The target is a minimum direct gap of 0.20 eV, with a tolerance of 0.05 eV. There are 14 films that contain indium to choose from. We calculate them one at a time, with PBEsol in GPAW.

We already know the mean nearest-neighbour distance for every candidate from earlier calculations. Here they are.

| candidate | crystal structure | film | mean nearest-neighbour distance (Å) |
|---|---|---|---|
| InCuTe2(110) | I-42d | 4.4 Å | 2.5679 |
| AlInP2(010) | Cm | 6.0 Å | 2.3934 |
| AlInTl2Se4(100) | I-42m | 12.0 Å | 2.6557 |
| InBiTe2(11-20) | R-3m | 4.5 Å | 2.9537 |
| InAgSe2(110) | I-42d | 6.4 Å | 2.5513 |
| In3AsN2(100) | Imm2 | 3.7 Å | 2.1521 |
| In3As2P(010) | Imm2 | 6.4 Å | 2.5813 |
| AlIn4As3P2(100) | C2 | 9.4 Å | 2.5167 |
| AlGa2InS6(010) | Cm | 5.5 Å | 2.2713 |
| AlInSbAs(11-20) | P3m1 | 4.3 Å | 2.5108 |
| In2CS(11-20) | P3m1 | 3.8 Å | 2.1936 |
| GaInTe5(100) | I-4 | 7.9 Å | 2.6694 |
| GaInS3(010) | Cc | 13.3 Å | 2.2965 |
| GaIn2Sb3(010) | Imm2 | 20.3 Å | 2.7094 |

Earlier results for films that contain indium show a trend. Those with a larger mean nearest-neighbour distance mostly have a smaller minimum direct gap. We use this to guide our choice.

We start with AlInTl2Se4(100). The calculation gives 0.74 eV.

The value lies above the target. The next candidate should have a larger mean nearest-neighbour distance. GaIn2Sb3(010) has 2.7094 Å, and it gives 0.22 eV.

This is the crystal we were looking for. The search stops here.